**Locating a crystal of a given transverse speed of sound among crystals that contain lead**

Which of 12 crystals that contain lead reaches a transverse speed of sound of 1.90 km/s within 0.06 km/s? We answer this by calculating each candidate in turn with PET-OMAD-S in UPET. The table below lists the mean nearest-neighbour distance of every candidate from earlier calculations.

| candidate | structure | mean nearest-neighbour distance (Å) |
|---|---|---|
| Pd6SnPb | Fm-3m | 2.832 |
| Pb4Te2SeS | C2/m | 3.049 |
| PbCl2 | fluorite | 2.999 |
| GePbC2 | P-4m2 | 2.075 |
| Si5Ge6Pb | C2 | 2.418 |
| CsPbBr2Cl | P4/mmm | 3.109 |
| SnPb2SeS2 | P-3m1 | 2.933 |
| CsPbBrCl2 | P4/mmm | 3.066 |
| CaPbF4 | P4/mmm | 2.411 |
| Ba3Ge7Pb2 | C2/m | 2.911 |
| Ge11Pb3 | R3m | 2.529 |
| MgPb2S3 | Immm | 2.732 |

Earlier results for crystals that contain lead show that those with a larger mean nearest-neighbour distance mostly have a lower transverse speed of sound. This guides the choice of candidates.

The search starts with CsPbBrCl2 and yields 1.29 km/s. Since the value lies below the target, we choose a smaller mean nearest-neighbour distance and calculate MgPb2S3 (2.732 Å), which gives 2.23 km/s. A linear estimate from the last two results suggests a mean nearest-neighbour distance of about 2.849 Å. Among those left, Pd6SnPb is closest with 2.832 Å. Its result is 2.13 km/s. A linear estimate from the last two results suggests a mean nearest-neighbour distance of about 3.062 Å. Among those left, Pb4Te2SeS is nearest, at 3.049 Å. Its result is 1.75 km/s. From a linear estimate, the target lies at a mean nearest-neighbour distance of about 2.963 Å. Among the candidates left, SnPb2SeS2 is closest with 2.933 Å, giving 1.86 km/s. This crystal meets 1.90 km/s, and the search concludes.